## Screening crystals of space group Pmm2 by volume per atom

Among 12 crystals of space group Pmm2, which one reaches a volume per atom of 14.333 Å³, to within 0.500 Å³? Candidates are calculated one by one with PET-OMat-S in UPET 0.3.1. The candidates and their known mean atomic masses are:

| candidate | mean atomic mass (u) |
|---|---|
| AlCu4Ag3 | 75.60 |
| YAlIn2N4 | 50.19 |
| Co7PtSi4 | 60.00 |
| NaScBi2As2 | 105.96 |
| In4SbAs3 | 100.73 |
| AlCoNiPt | 84.92 |
| FeCoPd2 | 81.90 |
| NbFePb2O6 | 65.91 |
| GaTlAsP | 95.00 |
| Ni3Cu2AgBi2 | 103.63 |
| Al5Ni2IrRu | 60.62 |
| ZrWO5 | 50.72 |

Among crystals of space group Pmm2, the mean atomic mass and the volume per atom have mostly risen together in earlier results: where the mean atomic mass is higher, the volume per atom is usually larger. The search uses this as a guide. First candidate: Co7PtSi4, with a volume per atom of 11.367 Å³. That is too low, so the next candidate should have a higher mean atomic mass: NbFePb2O6, with 65.91 u. It gives 14.534 Å³. That matches the target of 14.333 Å³, and the search stops after two runs.